**Setting the volume per atom of Bi2Se3 (Pnma) by varying the share of Se replaced by S**

The aim is a volume per atom of 24.78 Å³ for Bi2Se3 (Pnma), within 0.20 Å³. The share of Se replaced by S required is searched for with PBEsol in the unnamed code. No settings other than 0, 33.3, 66.7, 83.3 and 100 % were considered in the runs.

Starting at 66.7 %, a value of 25.26 Å³ is obtained. Too high a value is obtained, so a second run is made at 33.3 % to establish the direction. The result is 26.70 Å³. From the last two runs, a straight line suggests about 78 %. The closest setting available is 83.3 %, which yields 24.76 Å³. With this, the tolerance is satisfied. In total, three runs were made.